# Films that contain tin: locating a crystal by its surface energy

Which of these 11 films that contain tin reaches a surface energy of 0.79 J/m², to within 0.05 J/m²? Candidates were calculated one by one, LDA in VASP. Earlier calculations give the following mean nearest-neighbour distances for the candidates:

```
candidate          crystal structure    film  mean nearest-neighbour distance (Å)
Li2AgSn(110)                 Heusler   4.5 Å                                2.761
Mg3Sn(0001)                 P6_3/mmc   7.7 Å                                3.093
BeSnAs2(11-20)                   R3m   7.9 Å                                2.311
Si2Sn(110)                  I4_1/amd   7.0 Å                                2.475
ZnSnP2(110)                    I-42d   7.9 Å                                2.355
CuAuSn2(010)                    Pnnm  10.8 Å                                2.620
LiCu2Sn(10-10)              P6_3/mmc   3.6 Å                                2.430
Ni3Sn(0001)                 P6_3/mmc   4.2 Å                                2.445
LiAuSn2(10-10)                 P-3m1  11.2 Å                                2.642
ZrHfNi2Sn2(11-20)                R3m   6.4 Å                                2.536
MgSn2Br6(10-10)                P-31m   6.1 Å                                2.666
```

Among films that contain tin, a larger mean nearest-neighbour distance has mostly gone with a lower surface energy in earlier results, so the search uses that. First candidate: Li2AgSn(110), with a surface energy of 0.64 J/m². Below target, so the next candidate has a smaller mean nearest-neighbour distance: MgSn2Br6(10-10) at 2.666 Å. It gives 0.26 J/m². MgSn2Br6(10-10) breaks the expected trend, which shows that mean nearest-neighbour distance does not account for everything. Since the value is too low, a smaller mean nearest-neighbour distance is needed. Si2Sn(110), with 2.475 Å, gives 1.11 J/m². From a straight-line estimate the target should lie at a mean nearest-neighbour distance of about 2.547 Å. Next is ZrHfNi2Sn2(11-20) (2.536 Å), giving 2.24 J/m². For ZrHfNi2Sn2(11-20) the value moved away from the target. The tendency with mean nearest-neighbour distance does not hold here. Since the value is too high, a larger mean nearest-neighbour distance is needed. LiAuSn2(10-10), with 2.642 Å, gives 0.79 J/m². This crystal meets the target within the tolerance. Total: five runs.